## Choice of biaxial strain in the (001) plane for a set minimum direct gap of TiSnPb2O6 (Fm-3m)

This entry seeks the biaxial strain in the (001) plane at which TiSnPb2O6 (Fm-3m) has a minimum direct gap of 2.197 eV. A deviation of 0.020 eV is accepted. The runs use PBEsol in VASP. The permitted settings are 0, +0.75, +1.5 and +2.25 %. Runs at other settings are not possible.

The search starts at 0 %. The value there is 2.569 eV. The opening run used the extreme setting at one end. Its value lay above the target. The remaining candidates all lie on one side of it. Of these, +1.5 % comes next. It yields 2.319 eV. Drawing a straight line through the last two results gives about +2.23 %. The closest setting available is +2.25 %. It yields 2.204 eV. This value counts as a match for the target of 2.197 eV. The search ends here.

Every run is listed in the table that follows. The rows keep the order in which the runs were made.

| strain (%) | minimum direct gap (eV) |
|---|---|
| 0 | 2.569 |
| 1.5 | 2.319 |
| 2.25 | 2.204 |